## Target volume per atom for Ga2S3 (Cc): scan of strain along [010] under uniaxial stress

Sought: the strain along [010] under uniaxial stress at which Ga2S3 (Cc) has a volume per atom of 21.85 Å³, within 0.01 Å³. Calculations with r2SCAN in the unnamed plane-wave code. Runs are possible only at -1.5, -1, -0.5 and 0 %.

At 0 % the value is 21.97 Å³. Current value: too high. Because stretching a crystal usually gives it more volume, the search moves to -0.5 % and obtains 21.91 Å³. A straight line through the last two results points to about -1.00 %. The nearest setting, -1 %, gives 21.85 Å³. The search is complete after three runs, as this result lies within tolerance.